# Identifying, among crystals that contain sodium, a crystal of given band gap

This search looks for a crystal with a band gap of 3.894 eV, within 0.300 eV, among 10 crystals that contain sodium. Each candidate is calculated separately with G0W0@PBE as implemented in VASP. Structural relaxation preceded the calculations and was carried out with PBEsol. Known values of the mean atomic mass are available for all candidates and are given in the following table.

| candidate | structure | mean atomic mass (u) |
|---|---|---|
| NaLiBi2O6 | R32 | 54.4 |
| NaSbF6 | Fm-3m | 32.3 |
| Na4SiGeO6 | Cm | 24.1 |
| NaBiF6 | Fm-3m | 43.2 |
| NaAsF6 | Fm-3m | 26.5 |
| NaYSe2 | R-3m | 67.5 |
| NaCoO2 | P-3m1 | 28.5 |
| NaBiTeSe | R3m | 109.6 |
| Na2PtCl6 | Fm-3m | 50.4 |
| NaGaH4 | P4_2/nmc | 16.1 |

For crystals that contain sodium, earlier results indicate that the band gap is mostly smaller where the mean atomic mass is higher. This trend is used to select the next candidate.

The first calculation, for NaLiBi2O6, gives 1.196 eV. With the value too low, the next choice is NaSbF6, whose mean atomic mass of 32.3 u is lower. The calculation gives 9.960 eV. From the last two results, a linear estimate locates the target at a mean atomic mass of about 47.6 u. Na2PtCl6, at 50.4 u, is the closest candidate left and gives 3.755 eV. The result agrees with the target of 3.894 eV within the tolerance, and this crystal is therefore the one that was sought.